To find which of 13 crystals that contain cadmium reaches a minimum direct gap of 2.51 eV (within 0.10 eV), I calculated candidates one after the other using HSE06@PBE in GPAW. Relaxation of the structures was done earlier, with PBE.

For guidance I had the mean atomic mass of all candidates already, as in this table.

| candidate | mean atomic mass (u) |
|---|---|
| CdS (rock salt) | 72 |
| Mg2Cd3Te4S (Cm) | 93 |
| BaCdSO (R3m) | 74 |
| Zn2CdS3 (I-4m2) | 57 |
| Cd2SiO4 (I4/mmm) | 45 |
| In2CdO4 (spinel) | 58 |
| MgCdTe2 (R3m) | 98 |
| BaCdF4 (P4/mmm) | 54 |
| BaCdCl2F2 (R-3m) | 60 |
| CdHSCl (P6_3mc) | 45 |
| Mg2ZnCdO4 (P4/mmm) | 36 |
| ZnCd4Se5 (Imm2) | 91 |
| CaZn3Cd2O6 (P3m1) | 46 |

Earlier results for crystals that contain cadmium show that those with a higher mean atomic mass mostly have a smaller minimum direct gap, so I used that to guide the choice.

1. The first candidate was Cd2SiO4, and its minimum direct gap came out as 3.24 eV.
2. Too high, so I picked Zn2CdS3, whose mean atomic mass of 57 u is higher. Its result was 2.57 eV.

That puts it within the tolerance, so I stopped the search with this crystal.